# Searching crystals that contain chlorine for a target effective electron mass

We are looking for a crystal among 14 crystals that contain chlorine whose effective electron mass is 0.31 mₑ, give or take 0.02 mₑ. Each candidate is calculated separately with PBE in VASP.

Here are the band gaps of the candidates, all from earlier calculations.

```
candidate              band gap (eV)
NaLiCl2O8 (Amm2)               5.357
Tl2SnPbICl5 (Pmmm)             1.054
Tl2Cd2I3Cl3 (P-4m2)            0.757
Sr2IBrCl2 (R3m)                4.240
Cs2Ca2Br3Cl3 (P-3m1)           4.293
Cs2AgAuI3Cl3 (Fmm2)            0.926
CsLiBrCl (R3m)                 4.213
GaCuPCl (R3m)                  1.323
LiCuCl2 (P4/mmm)               0.467
NaAgCl2 (P4/mmm)               1.359
Mg4Cd2P2ICl5 (I4/mmm)          0.302
Cs2BrCl (C2/m)                 4.419
K4NaAgCl6 (Cmmm)               2.782
CsClO3 (Pmn2_1)                5.343
```

The choice is guided by what earlier results show for crystals that contain chlorine: where the band gap is larger, the effective electron mass is mostly larger as well.

1. Our first candidate, NaLiCl2O8, gives an effective electron mass of 0.71 mₑ.
2. The value is above the target, so we go to a smaller band gap. K4NaAgCl6, with 2.782 eV, gives 0.52 mₑ.
3. That is too high, so we move to a crystal with a smaller band gap: NaAgCl2, at 1.359 eV. It gives 0.31 mₑ.

That matches the target within the tolerance, and the search ends with this crystal.